Which of 9 crystals that contain gallium has a transverse speed of sound of 2.379 km/s, within 0.030 km/s? This is found by calculations with PET-MAD-S 1.6 in UPET, one candidate at a time.

Values of volume per atom from earlier calculations are available for all candidates. They are shown here.

| candidate | structure | volume per atom (Å³) |
|---|---|---|
| Ga6Bi5Sb | Cm | 31.586 |
| La2Ga4Pd3Ir | P4mm | 19.409 |
| Ga2BiN3 | Cm | 13.725 |
| GaAlSb2 | P-4m2 | 29.245 |
| Ga4BiSb3 | Pmm2 | 29.700 |
| Ga2TeS2 | I4_1md | 25.871 |
| Y4GaN5 | R-3m | 13.587 |
| Al2GaInSb4 | P3m1 | 30.682 |
| GaSb | wurtzite | 28.915 |

Among crystals that contain gallium, a larger volume per atom has mostly been found together with a lower transverse speed of sound. The choice of candidates is guided by this. The first candidate is Ga4BiSb3. Its transverse speed of sound comes out as 2.148 km/s. The result is too low. A smaller volume per atom is therefore sought. GaSb is chosen (28.915 Å³), and it gives 2.402 km/s. This crystal is accordingly the one looked for, and no further crystals are examined.